At which biaxial strain in the (001) plane does W5Mo2 (Fmmm) have an in-plane stress of 6.189 GPa? Tolerance 2.000 GPa. Runs use EAM in LAMMPS. Settings are limited to -3, -1.5, +1.5 and +3 %. Other values cannot be run.

Started at +3 %. Result: 13.556 GPa. The result is too high. From physics, more stretching needs more tensile stress. So the search goes to -1.5 %. It gives -8.637 GPa. From a straight line through the last two results: about +1.5 %. Nearest setting, +1.5 %, gives 7.367 GPa. Target met. +1.5 % gives 7.367 GPa. Total: three runs.